# Target density of Bi4PClO4 (C2/m) and the biaxial strain in the (001) plane that yields it

Using SIESTA with PBE, we locate the biaxial strain in the (001) plane at which Bi4PClO4 (C2/m) reaches a density of 8.39 g/cm³ to within 0.02 g/cm³. The available settings are limited to -3, -2, -1 and 0 %.

We start at −1 % and obtain 8.19 g/cm³. We know that stretching a crystal usually lowers its density. As the present value is too low, the search continues with −2 % and obtains 8.29 g/cm³. From a straight line through the two most recent runs, the target lies at roughly −3.0 %. At −3 %, the closest available setting, we find 8.39 g/cm³. This value is within the tolerance, which ends the search.